# Finding the pressure that gives LuNbO4 (P-4m2) a chosen band gap

We look for the pressure at which the band gap of LuNbO4 (P-4m2) reaches 1.23 eV, within 0.01 eV, using PBEsol in FLEUR. Any run has to use one of 0, 5, 10 and 20 GPa.

Starting at 0 GPa, the calculation yields 1.31 eV. Starting from an extreme setting left just one direction open once the first value proved too high. Next in line is 10 GPa, which yields 1.20 eV.

From a straight line through the two latest results, the target should lie near 7.3 GPa. The closest setting, 5 GPa, gives 1.25 eV. Since 1.23 eV falls between the results for the neighbouring settings 5 GPa and 10 GPa, and neither is within the tolerance, the search stops here. The nearer result is that of 5 GPa, 1.25 eV. A straight line between the two reaches the target at roughly 7.0 GPa.

Each of the runs just described is listed below, in the order in which it was made.

| pressure (GPa) | band gap (eV) |
|---|---|
| 0 | 1.31 |
| 10 | 1.20 |
| 5 | 1.25 |